# Pressure as a route to a target volume per atom in CdPdSi (Fmmm)

The pressure is varied until the volume per atom of CdPdSi (Fmmm) comes to 16.44 Å³, within 0.03 Å³. The runs use PBEsol in VASP. Runs can only be done at 0, 1.5, 3 and 4.5 GPa.

At 0 GPa, the first value is 16.66 Å³. So far the result is too high. It is known that pressure lowers the volume per atom. This points to 3 GPa as the next setting, which gives 16.28 Å³.

A straight line through the last two points crosses the target at about 1.7 GPa. Of the available settings, 1.5 GPa is nearest. It gives 16.46 Å³. This is within the tolerance. The search is complete.